## Finding a target minimum direct gap among crystals of three elements

Among 10 crystals of three elements, a minimum direct gap of 2.5 eV (tolerance 0.2 eV) is sought. Each candidate is calculated in turn with HSE06 using the unnamed plane-wave code.

From earlier calculations, the mean nearest-neighbour distance values are as follows.

```
candidate          mean nearest-neighbour distance (Å)
LiNbO2 (P6_3/mmc)                                2.114
IrGeP (Pmn2_1)                                   2.349
Al4GaN5 (R-3m)                                   2.028
MgGeSe3 (R-3)                                    2.560
MgMoO4 (I4_1/a)                                  1.836
SnPb3S4 (C2/m)                                   2.940
SrZn2O3 (Cmmm)                                   2.039
NbBiO4 (Cmc2_1)                                  1.997
Ba2SrO3 (Cmcm)                                   2.625
LiNbO3 (R3c)                                     1.906
```

Earlier results for crystals of three elements show that those with a larger mean nearest-neighbour distance mostly have a smaller minimum direct gap. This guides the choice. The first candidate is LiNbO3, with a calculated minimum direct gap of 5.2 eV. To bring the value down, IrGeP is taken next, with a larger mean nearest-neighbour distance of 2.349 Å. It gives 1.1 eV. Joining the last two results by a straight line, the target corresponds to a mean nearest-neighbour distance near 2.198 Å. Next is LiNbO2, at 2.114 Å, giving 2.5 eV. This is the crystal sought, and the search ends.